The defect formation energy of magnesium vacancies and a search for a set value

We search 15 magnesium vacancies for a defect formation energy of 2.88 eV, allowing 0.30 eV. One candidate at a time is calculated with MACE-MPA-0 in MACE. Earlier calculations give the outward shift of the neighbours of each candidate:

```
candidate	crystal structure	defect	mean outward shift of neighbours (Å)
Mg2FeH6	Fm-3m	Mg vacancy, cell of 35 atoms	0.0
YbMg2Bi2	P-3m1	Mg vacancy, −1.2% biaxial strain in the (0001) plane, cell of 29 atoms	-0.1
MgZn2Te3	Cm	Mg vacancy (site 1 of 2), cell of 35 atoms	-0.2
MgAlAg2	Heusler	Mg vacancy, cell of 31 atoms	-0.2
Mg2Sn	P-62m	Mg vacancy (next to 6 Mg and 6 Sn), cell of 35 atoms	0.0
Mg2BiSb3O12	Cmm2	Mg vacancy (site 1 of 2), cell of 35 atoms	0.0
Mg2AgPt	P4/mmm	Mg vacancy, cell of 31 atoms	0.0
MgGeP2	I-42d	Mg vacancy, cell of 31 atoms	-0.2
LiMg	Amm2	Mg vacancy, −1.5% biaxial strain in the (10-10) plane, cell of 31 atoms	0.0
KMgAs	Pmmn	Mg vacancy, −3% biaxial strain in the (100) plane, cell of 23 atoms	0.1
Sr2MgReO6	Fm-3m	Mg vacancy, cell of 39 atoms	0.1
MgGaInO4	R3m	Mg vacancy, cell of 27 atoms	0.2
MgAl2	cubic Laves	Mg vacancy, cell of 47 atoms	0.0
MgGeO3	C2/m	Mg vacancy, cell of 29 atoms	0.1
MgZnSi2O6	R3	Mg vacancy, cell of 39 atoms	0.1
```

Earlier results hold a useful trend for magnesium vacancies. Their defect formation energies mostly rise with their outward shifts of the neighbours, so a larger outward shift of the neighbours points to a higher defect formation energy, and this guides the choice.

First comes the Mg vacancy in MgAlAg2, whose defect formation energy is 0.92 eV. Too low, so we move to a larger outward shift of the neighbours. For the Mg vacancy in YbMg2Bi2, with -0.1 Å, the result is 1.37 eV. The linear estimate from the last two results places the target near an outward shift of the neighbours of 0.2 Å. The closest candidate left is the Mg vacancy in MgGaInO4 (0.2 Å), which yields 8.14 eV. Above the target: the next choice is the Mg vacancy in Mg2FeH6, with a smaller outward shift of the neighbours of 0.0 Å, giving 3.09 eV. This crystal is the one sought, and the search ends.